## The pressure of RuTe (rock salt) as a function of volume per atom

The question here concerns RuTe (rock salt): for what volume per atom is its pressure equal to -4.2 GPa, within 0.7 GPa? I address it with r2SCAN, as implemented in the unnamed plane-wave code. The available data are limited to the settings 19.117, 19.516, 20.312, 20.711 and 21.308 Å³.

The run at 19.117 Å³, with which I began, gives 5.9 GPa. The value so far is too high. Since a smaller volume means a higher pressure, I move to 20.312 Å³, which gives -2.4 GPa. From the last two runs, a linear estimate puts the target at roughly 20.57 Å³. At 20.711 Å³, the nearest available setting, the result is -4.6 GPa. The search ends at 20.711 Å³ with -4.6 GPa, within tolerance of the target, after three runs.

For reference, I collect every run from this section in the following table, in the order in which they were carried out.

| volume per atom (Å³) | pressure (GPa) |
|---|---|
| 19.117 | 5.9 |
| 20.312 | -2.4 |
| 20.711 | -4.6 |